Among 10 crystals that contain chlorine, one is sought whose electronic permittivity lies within 0.1 of 2.3. Each candidate is calculated in turn with PBE+D3(BJ) in VASP. The candidates and their minimum direct gap, as obtained in earlier calculations, are set out below.

\begin{tabular}{lrr}
\hline
candidate & structure & minimum direct gap (eV) \\
\hline
BeCl2 & CdI2 type & 6.3 \\
BaCl2 & Pnma & 5.0 \\
ZrTiCl8 & P2 & 2.5 \\
RbKCl2 & P4/mmm & 5.0 \\
GaSbI3Cl3 & P3 & 1.8 \\
MgCl2 & fluorite & 3.8 \\
ZnCl2 & Pna2\_1 & 4.0 \\
CdCl2 & R-3m & 3.6 \\
CdHgCl4 & C2/m & 2.5 \\
MgCl2 & Pmma & 4.4 \\
\hline
\end{tabular}

Among crystals that contain chlorine, earlier calculations indicate that a larger minimum direct gap usually goes with a lower electronic permittivity, and the search is guided accordingly.

1. Candidate 1: ZnCl2. Result: 3.1.
2. Too high. Moving to a larger minimum direct gap, the search takes RbKCl2, whose minimum direct gap is 5.0 eV, and obtains 2.3.

This is the crystal that was sought, and the search ends.